To find at which pressure the minimum direct gap of BaSrZr2O6 (Imm2) comes to 4.296 eV, within 0.009 eV, we ran calculations with r2SCAN+rVV10 in VASP. Calculations can be run only at the following settings: 0, 4, 8 and 16 GPa.

At 0 GPa, the first calculation gives 4.110 eV. The starting setting sat at the edge of what is available, and the value it produced is too low. That leaves only settings on one side. Running 4 GPa next gives 4.198 eV.

A linear estimate from the last two runs puts the target at about 8.5 GPa. We run the nearest available setting, 8 GPa, and get 4.235 eV. From the last two runs, a linear estimate places the target near 14.6 GPa. The run at 16 GPa, the nearest available setting, gives 4.291 eV. This is within the tolerance, so the search ends here after four runs.

For reference, all runs are collected in the following table in the order they were made.

| pressure (GPa) | minimum direct gap (eV) |
|---|---|
| 0 | 4.110 |
| 4 | 4.198 |
| 8 | 4.235 |
| 16 | 4.291 |